The question is which of 9 crystals that contain silver has a minimum direct gap of 1.7 eV, within 0.1 eV. We calculate the minimum direct gap with PW91 in FLEUR, one candidate at a time. Just so it's clear, the relaxation of the structures was done earlier, with PBE. For each candidate the mean atomic mass is already available, as listed below.

```json
[
  {"candidate": "LiAgCl2", "structure": "Pmn2_1", "mean atomic mass (u)": 46.43},
  {"candidate": "GaAgTe2", "structure": "I-42d", "mean atomic mass (u)": 108.20},
  {"candidate": "LiAg3Br4", "structure": "C2/m", "mean atomic mass (u)": 81.27},
  {"candidate": "Ag2SiF6", "structure": "Fm-3m", "mean atomic mass (u)": 39.76},
  {"candidate": "YAgO2", "structure": "P6_3/mmc", "mean atomic mass (u)": 57.19},
  {"candidate": "CuAg3I4", "structure": "R-3m", "mean atomic mass (u)": 111.84},
  {"candidate": "AlAgSi2N4", "structure": "I-4", "mean atomic mass (u)": 30.88},
  {"candidate": "Cs2AgSbCl6", "structure": "Fm-3m", "mean atomic mass (u)": 70.81},
  {"candidate": "LiAg3Cl4", "structure": "C2/m", "mean atomic mass (u)": 59.04}
]
```

For crystals that contain silver, the mean atomic mass and the minimum direct gap have mostly moved in opposite directions in earlier results: a higher mean atomic mass, a smaller minimum direct gap. That tells us where to look next.

Let's begin with Ag2SiF6. Its minimum direct gap is 2.7 eV.

The result is above the target, so we pick a crystal with a higher mean atomic mass, namely Cs2AgSbCl6 at 70.81 u, and get 2.3 eV.

The value is above the target, so we move to GaAgTe2, with its higher mean atomic mass of 108.20 u. It gives 0.2 eV.

The linear estimate says a mean atomic mass of about 81.49 u. The best match left is LiAg3Br4, with 81.27 u, and it comes out at 1.2 eV.

We've now done four runs, and it's worth stepping back. The pattern in the results, together with the search rule, points to a mean atomic mass between 70.81 u and 81.27 u. When we check the candidates we haven't run yet, none of them has a value there. So we stop here without a match, and the closest result remains 1.2 eV for LiAg3Br4.